This search goes through 11 crystals that contain nickel, calculating one transverse speed of sound at a time with PET-OMAD-S in UPET, until one comes within 0.070 km/s of 1.708 km/s. The table below collects the mean nearest-neighbour distance of the candidates, taken from earlier calculations.

```
candidate              mean nearest-neighbour distance (Å)
NiIr3 (P-6m2)                                         2.60
Ni2B (I4/mcm)                                         2.11
AlNi (C2/m)                                           2.44
Ni4Si3Ge (R3)                                         2.36
HfGaNi2 (Heusler)                                     2.60
ZrGaNi2 (Heusler)                                     2.61
ScNiBi (half-Heusler)                                 2.67
NiS (R3m)                                             2.21
AlNi (Pmmn)                                           2.46
MgNiO3 (R-3)                                          1.89
TiGaNi2 (Heusler)                                     2.52
```

Among crystals that contain nickel, earlier results suggest that the transverse speed of sound is mostly lower when the mean nearest-neighbour distance is larger. The search makes use of this trend.

First, we calculate Ni2B. The result is 3.509 km/s. Too high. The next choice is ZrGaNi2, with a larger mean nearest-neighbour distance of 2.61 Å, and it yields 1.743 km/s. This result meets the tolerance, so this crystal is the one we wanted.